Target: a lattice parameter a of 6.31 Å for BaSe (rock salt), with a tolerance of 0.01 Å. The setting to vary is the pressure, and the calculations use PBEsol in Quantum ESPRESSO. We can only run the calculations at 0, 1.5, 3 and 6 GPa.

At 3 GPa, the first result is 6.42 Å. So far the result is too high. We know that pressure usually shortens the lattice parameters, so the next run uses 6 GPa. It gives 6.31 Å. That result is close enough to the target of 6.31 Å, and we stop after two runs.